### The transverse speed of sound of crystals with the Heusler structure and the choice of a suitable crystal

From 11 crystals with the Heusler structure, a crystal is to be identified whose transverse speed of sound is 1.96 km/s, within 0.06 km/s. The transverse speed of sound is obtained one candidate at a time from PET-OMat-S calculations in UPET 0.3.1. The mean nearest-neighbour distance of each candidate is known from earlier calculations and is listed below.

```
candidate  mean nearest-neighbour distance (Å)
Eu2AlHg                                   3.34
LiIn2Rh                                   2.83
FeCo2Si                                   2.43
FeCo2Ge                                   2.48
Li2TiAl                                   2.68
Li2LaPb                                   3.09
V2ReW                                     2.65
AlGaCo2                                   2.48
ScInCu2                                   2.78
TmInFe2                                   2.82
NbRuMo2                                   2.74
```

The choice is guided by earlier results for crystals with the Heusler structure: where the mean nearest-neighbour distance is larger, the transverse speed of sound mostly takes a smaller value.

Starting with ScInCu2, the calculated transverse speed of sound is 2.53 km/s. As the value exceeds the target, the next candidate should have a larger mean nearest-neighbour distance. This is LiIn2Rh, at 2.83 Å, which gives 1.96 km/s. The search is thus complete: this crystal meets the requirement within the tolerance.